## Volume per atom of Fe2PtRu (P4/mmm) as a function of strain along [110] under uniaxial stress

Calculations with PBEsol in VASP are used to find the strain along [110] under uniaxial stress at which Fe2PtRu (P4/mmm) attains a volume per atom of 12.64 Å³, to within 0.01 Å³. Calculations are available only at the settings -1.6, -0.8, 0, +0.8 and +1.6 %.

A first calculation at 0 % yields 12.75 Å³. It is known that stretching a crystal usually gives it more volume. As the result so far is too high, the search moves to −0.8 %, where the value is 12.69 Å³. A linear estimate from the last two results places the target near −1.47 %. The closest setting available, −1.6 %, yields 12.64 Å³. This value lies within the tolerance of the target, so the search stops here.